### Effective electron mass across crystals of space group P3m1: a search for a target value

We search among 11 crystals of space group P3m1 for one with an effective electron mass of 0.180 mₑ within 0.030 mₑ, computing one candidate at a time with r2SCAN in VASP.

Before the search starts, we list the minimum direct gap of each candidate from earlier calculations.

```
candidate,minimum direct gap (eV)
Zn2CdHg3S6,0.60
YAgS2,2.69
LiYSeO,2.26
Sc3GaIn4N8,1.16
MgPbS2,1.88
YAlO3,3.78
YAlAs2,1.76
Al2In3BN6,0.96
Zn2Cd4Se3S3,1.23
Cd6TeSeS4,0.30
YSc4BN6,1.91
```

The choice follows a trend seen in earlier results for crystals of space group P3m1. Those with a larger minimum direct gap mostly also have a larger effective electron mass.

The search opens with Cd6TeSeS4. Its effective electron mass is 0.120 mₑ.

The result lies below the target. We move to a larger minimum direct gap and choose Zn2CdHg3S6 (0.60 eV), which yields 0.091 mₑ.

The rule of thumb fails for Zn2CdHg3S6, so more than the minimum direct gap matters here. We go on with the search. To raise the result, we pick Al2In3BN6, whose minimum direct gap is larger at 0.96 eV. The calculation gives 0.162 mₑ.

That is within the tolerance, so the search has found its crystal.